**Finding the biaxial strain in the (010) plane that gives ZrHfO4 (P2_1) the wanted volume per atom**

For ZrHfO4 (P2_1), we search for the biaxial strain in the (010) plane that gives a volume per atom of 12.28 Å³, with a tolerance of 0.03 Å³. The calculations use SevenNet-l3i5 in SevenNet 0.13.0. The available settings are 0, +1.2, +2.4 and +3.6 %. Nothing in between can be computed.

At 0 %, our first calculation gives 11.96 Å³.

It helps to remember that stretching a crystal usually gives it more volume. Our value is too low, so +2.4 % is the next setting on the right side, and it gives 12.29 Å³.

This value is close enough to the target, and we stop after two runs.